Screening films with (100) faces that contain sulfur for a crystal with a given electron affinity

We search 11 films with (100) faces that contain sulfur for an electron affinity of 4.77 eV, within 0.06 eV, running PBEsol in VASP for one candidate at a time. For each candidate, the band gap from earlier calculations is listed here.

| candidate | crystal structure | film | band gap (eV) |
|---|---|---|---|
| GaCu2BS4(100) | I-4 | 5.1 Å | 0.918 |
| Zn3SeS2(100) | Imm2 | 5.8 Å | 2.165 |
| Pb3TeSeS(100) | I4mm | 6.5 Å | 0.436 |
| CsCSN(100) | Pnma | 7.9 Å | 4.172 |
| CdHgS2(100) | Pmn2_1 | 6.2 Å | 1.661 |
| In2SeS(100) | Pmn2_1 | 6.1 Å | 0.670 |
| LiGaS2(100) | Pna2_1 | 16.4 Å | 2.454 |
| PdSeS(100) | Pca2_1 | 5.8 Å | 0.696 |
| MgZn3S4(100) | Pmn2_1 | 5.7 Å | 2.878 |
| Zn2CdSeS2(100) | Imm2 | 7.9 Å | 1.865 |
| Ag3AsS4(100) | Pmn2_1 | 15.5 Å | 0.837 |

For films with (100) faces that contain sulfur, earlier results show that the electron affinity is mostly smaller where the band gap is larger. We let this guide the search. First up is Zn3SeS2(100), which gives 3.70 eV. The result is below the target, which points to a crystal with a smaller band gap. For GaCu2BS4(100), with a band gap of 0.918 eV, the value obtained is 4.69 eV. From the last two results, a linear estimate places the target at a band gap of about 0.817 eV. Among the candidates left, Ag3AsS4(100) with 0.837 eV is nearest. It gives 4.80 eV. That matches the target within the tolerance. This crystal is the one we were looking for.